The minimum direct gap of K5ICl4 (R-3m) should come to 3.894 eV, within 0.020 eV. The question is which pressure achieves this, and PBEsol calculations in Quantum ESPRESSO 7.5 settle it. The calculations could be run only at 0, 1, 2 and 4 GPa.

At 2 GPa, the first calculation yields 3.725 eV. The result lies below the target. A second run, at 4 GPa, is needed to find the direction. It yields 3.894 eV. This meets the target closely enough, and the search ends.